## Dependence of the mean nearest-neighbour distance of TiCo6SiGe5 (P6mm) on pressure

Calculations with PBEsol, performed in GPAW, were used to establish at which pressure the mean nearest-neighbour distance of TiCo6SiGe5 (P6mm) came to 2.395 Å within a tolerance of 0.002 Å. No settings other than 0, 5, 10 and 15 GPa could be used for the runs.

Starting at 0 GPa, the calculation gave a value of 2.412 Å. The current value was too high, and because pressure usually brings the atoms closer together, the search turned to the side this implied. At 10 GPa the result was 2.381 Å. From a linear estimate based on the last two runs, the target was expected at about 5.5 GPa. The next run, at 5 GPa, gave 2.396 Å. As this was within the tolerance, the search stopped at that point.